We look for the thickness of a film with (11-20) faces that gives MgZnO2 (R-3m) an electron affinity of 3.78 eV, within 0.02 eV, using PBE+D3(BJ) calculations in VASP 6.6.1. Before these calculations, the structures had been relaxed with another method, PBE. You may choose from 4.6, 6.1, 7.6 and 9.1 Å, and no other settings are possible.

The search begins at 6.1 Å, which gives 3.89 eV.
At this point the result is too high, but one run cannot show the direction. A second run at 7.6 Å yields 3.88 eV.
Further along the same way, at 9.1 Å, the result is 3.79 eV.
With this, the result is within the tolerance and we stop after three runs.